### Finding the pressure at which InAs (zinc blende) reaches a target volume per atom

This search varies the pressure for InAs (zinc blende) until its volume per atom comes within 0.3 Å³ of 28.4 Å³. Each run uses r2SCAN in the unnamed plane-wave code. Runs are possible only at 0, 2.1, 9 and 30 GPa.

The first run, at 30 GPa, gives 21.6 Å³.

Because pressure lowers the volume per atom, a value that is too low calls for a step toward 9 GPa. That run yields 25.3 Å³.

A linear estimate places the target at about −8.6 GPa. Since 0 GPa is the nearest available setting, the next run uses it and gives 28.5 Å³.

The value falls within the tolerance. No further run is needed.